## Locating a prescribed elastic constant C12 within crystals that contain carbon

Which of 11 crystals that contain carbon has an elastic constant C12 of 21.72 GPa, within 5.00 GPa? The elastic constant C12 is calculated with PET-OMat-S in UPET, one candidate at a time.

From earlier calculations, the formation energy is known for each candidate. The values are:

| candidate | structure | formation energy (eV/atom) |
|---|---|---|
| WMoC | P3m1 | -0.0748 |
| Hf3V2CN4 | R3m | -1.3211 |
| NbSi4C5 | I-4m2 | -0.0651 |
| Ge2Pb5C3 | R3m | 1.0494 |
| TaVC2 | I4_1/amd | -0.5192 |
| Nb3CN | R3m | -0.7007 |
| Hf2NbMoC4 | R3m | -0.6351 |
| Zr2VC | P6_3/mmc | -0.2229 |
| TiSi3C4 | P-4m2 | -0.1518 |
| Si2Ge3C | P3m1 | 0.3361 |
| Zr4HfC2N3 | R-3m | -1.5056 |

Among crystals that contain carbon, a higher formation energy has mostly gone with a lower elastic constant C12 in earlier results. The search uses this as a guide. The first candidate is Hf2NbMoC4. Its elastic constant C12 comes out as 147.63 GPa. This is too high, so the next candidate has a higher formation energy: Ge2Pb5C3, with 1.0494 eV/atom. It gives 23.81 GPa. The target is met by Ge2Pb5C3, at 23.81 GPa, after two runs.